Here is how I looked for the strain along [001] under uniaxial stress that brings the volume per atom of LaYAl2O6 (I-42m) to 10.520 Å³, within 0.008 Å³. All runs used r2SCAN in the unnamed plane-wave code. The setup allows runs at -4.5, -3, -1.5 and 0 %, but not at any other setting.

At -4.5 %, the first result was 10.348 Å³.

With the current value too low, and given that stretching a crystal usually gives it more volume, the sensible next step was -1.5 %. It produced 10.457 Å³.

Drawing a straight line through the last two results puts the target near +0.2 %, so I went to the closest setting, 0 %, and got 10.516 Å³.

With that, the target of 10.520 Å³ is met within the tolerance, and the search is done.